This search goes through 8 crystals that contain aluminium until one reaches a band gap of 1.900 eV within 0.100 eV. Calculations use G0W0@PBE in VASP 6.6.1, one candidate at a time. Structures come from an earlier relaxation with PBEsol. The mean atomic mass is available for each candidate beforehand:

\begin{tabular}{lr}
\hline
candidate & mean atomic mass (u) \\
\hline
Al3InO6 (R-3) & 29.2 \\
Al2Ga3InN6 (P3m1) & 38.5 \\
ScAlBi2O6 (R3m) & 58.6 \\
Al2GaN3 (P-3m1) & 27.6 \\
TaAlO4 (P-4m2) & 45.3 \\
AlGaSbAs (Pmm2) & 73.3 \\
Ba2TaAlO6 (Fm-3m) & 57.9 \\
Al2GaInSe6 (Pm) & 71.2 \\
\hline
\end{tabular}

In earlier results for crystals that contain aluminium, the band gap is mostly smaller where the mean atomic mass is higher. The search relies on this within these crystals. Starting with AlGaSbAs, we obtain a band gap of 0.765 eV. The result is below the target. We move to a lower mean atomic mass and try ScAlBi2O6 (58.6 u), which gives 3.377 eV. A straight line through the two latest results suggests a mean atomic mass of about 66.9 u. The next run is for Al2GaInSe6, at 71.2 u, and gives 1.888 eV. This is within tolerance: Al2GaInSe6 gives 1.888 eV for a target of 1.900 eV, after three runs.